We search 11 crystals of space group P2_1/m that contain nickel for a mean nearest-neighbour distance of 2.458 Å, within 0.010 Å, calculating one candidate after another with PBEsol in VASP.

We already have the mean atomic mass of each candidate, shown below.

| candidate | mean atomic mass (u) |
|---|---|
| Ni3Te2 | 86.3 |
| VNiTe4 | 103.3 |
| VCo2NiSi2 | 47.3 |
| Ti2Ni2SiGe | 52.3 |
| CoNi3Si2 | 48.5 |
| Ni3Pd | 70.6 |
| NiCu2Ag | 73.4 |
| FeNiB2 | 34.0 |
| NiPdSn2 | 100.6 |
| Al3CoNi2 | 42.9 |
| Al2Ni | 37.6 |

Earlier results for crystals of space group P2_1/m that contain nickel show that those with a higher mean atomic mass mostly have a larger mean nearest-neighbour distance. We use this to choose the next candidate. Starting with NiCu2Ag, we get 2.507 Å. Above the target, so a lower mean atomic mass is next: Ni3Pd with 70.6 u. Result: 2.454 Å. That is close enough to 2.458 Å. This crystal is the answer, and the search took two runs.